Crystals that contain hafnium: crystal with a given formation energy

Target: a formation energy of −0.977 eV/atom within 0.100 eV/atom. Candidates: 11 crystals that contain hafnium. Calculations: PBEsol, Quantum ESPRESSO 7.5, one at a time. Mean nearest-neighbour distance of the candidates, from earlier calculations:

\begin{tabular}{lrr}
\hline
candidate & structure & mean nearest-neighbour distance (Å) \\
\hline
HfO2 & I4\_1/amd & 2.056 \\
HfGeN2O & I4mm & 1.894 \\
Hf2SeN2 & Immm & 2.248 \\
Hf6CO & P312 & 2.228 \\
HfTiO4 & I4\_1/amd & 1.846 \\
Zr3HfN4 & P-6m2 & 2.266 \\
Hf3Sn3N8 & R3 & 2.040 \\
HfVO4 & R-3m & 2.060 \\
ScHfCo4Si4 & Cmmm & 2.343 \\
HfIrSb & half-Heusler & 2.718 \\
Hf2GeSn & R3m & 2.746 \\
\hline
\end{tabular}

In earlier results for crystals that contain hafnium, the formation energy is mostly higher where the mean nearest-neighbour distance is larger. This is used to select among the candidates.

For HfVO4, the first candidate, the formation energy is −2.807 eV/atom.

Too low, so a crystal with a larger mean nearest-neighbour distance is next: HfIrSb, with mean nearest-neighbour distance 2.718 Å. It gives −0.911 eV/atom.

The target is −0.977 eV/atom, and this crystal meets it. Total: two runs.